Which of 12 crystals of space group P-3m1 that contain nitrogen has a density of 3.5 g/cm³, within 0.4 g/cm³? We calculate the density for one candidate at a time. Each run uses r2SCAN in VASP. We already have the mean atomic mass of each candidate. The table shows these values.

```
candidate   mean atomic mass (u)
HfTa2N3                    97.07
Mg2CrMoN4                  31.57
Hf2SiN4                    63.01
Sc2Al3InN6                 30.81
Hf3Mo3C2N4                 75.28
YAl5N6                     25.65
AlIn2N3                    49.77
Hf2CN                      95.75
Mg2NF                      20.40
ZrHf2CN2                   81.37
Mg2ZnN2                    28.40
HfNbAlN3                   56.73
```

Among crystals of space group P-3m1 that contain nitrogen, a higher mean atomic mass mostly goes with a higher density. This is known from earlier results. It guides the choice of candidates.

We start with ZrHf2CN2. The result is 11.3 g/cm³.

We are above the target. Next is YAl5N6, with a lower mean atomic mass of 25.65 u. Its result is 4.6 g/cm³.

This is too high. So we pick a crystal with a lower mean atomic mass: Mg2NF, with 20.40 u. It gives 2.9 g/cm³.

The search ends here without a match. Based on the results so far and the rule that guided the search, the wanted crystal should have a mean atomic mass between 20.40 u and 25.65 u. None of the untried candidates has a mean atomic mass in that range. The closest result was that of Mg2NF, with 2.9 g/cm³. The search took three runs in total.